Adjusting the biaxial strain in the (001) plane to set the volume per atom of CuBSe2 (I-42d)

This section describes a search: at which biaxial strain in the (001) plane does the volume per atom of CuBSe2 (I-42d) come to 17.85 Å³, within 0.01 Å³? The calculations were done with rVV10, using VASP. For this question the available settings are 0, +0.5, +1 and +1.5 %. Intermediate values cannot be run.

We start at +1.5 % and obtain 17.93 Å³. The result so far is too high, and stretching a crystal usually gives it more volume. On that basis the search continues with +0.5 %, which returns 17.78 Å³.

A linear estimate from the last two runs puts the target near +0.97 %. We run at +1 %, the closest setting available, and get 17.85 Å³. The result lies within the tolerance, which completes the search after three runs.